For LiInPI (R3m), the pressure is sought at which the band gap equals 0.46 eV to within 0.01 eV. The runs use PBEsol in GPAW. Calculations can be done at 0, 0.5, 1 and 2 GPa and at no other setting.

A first calculation at 0 GPa yields 0.63 eV. A value that is too high at the outermost setting leaves a single direction open. The search therefore continues with 0.5 GPa and obtains 0.58 eV.

A straight line through the two latest results crosses the target near 1.70 GPa. The closest available setting is 2 GPa, and it yields 0.46 eV. The result lies close enough to 0.46 eV, so the search stops after three runs.

For reference, the runs are listed below in the sequence in which they were performed.

```
pressure (GPa)  band gap (eV)
0                        0.63
0.5                      0.58
2                        0.46
```